Calculations with optB88-vdW in VASP 6.6.1 serve to locate the strain along [111] under uniaxial stress at which Mg2Si (antifluorite) reaches a minimum direct gap of 1.93 eV, within 0.01 eV. Runs are possible at 0, +0.8, +1.6 and +2.4 % only, so the answer has to be one of these settings.

At +0.8 %, the first run yields 1.89 eV. This is too low, and one run does not show which way to go, so a second run is made at +2.4 %. It gives 1.72 eV. Reversing direction, the next run is made at 0 % and gives 1.95 eV. No available setting reaches the target of 1.93 eV within the tolerance. It lies between the results for the neighbouring settings 0 % and +0.8 %, but neither comes close enough. The closest is 0 %, with 1.95 eV, and a straight line between the two results reaches 1.93 eV at about +0.27 %.